To find the biaxial strain in the (010) plane at which Ta5Ag3 (C2/m) has a density of 14.736 g/cm³ (within 0.020 g/cm³), I ran PBEsol calculations in Quantum ESPRESSO. Runs are restricted to the following settings: -0.8, 0, +0.8 and +1.6 %.

Starting at −0.8 %, the result is 14.871 g/cm³. So far the value is too high. The next setting follows from the fact that stretching a crystal usually lowers its density, which points to 0 %. Its result is 14.734 g/cm³. This is close enough to 14.736 g/cm³, and the search ends after two runs.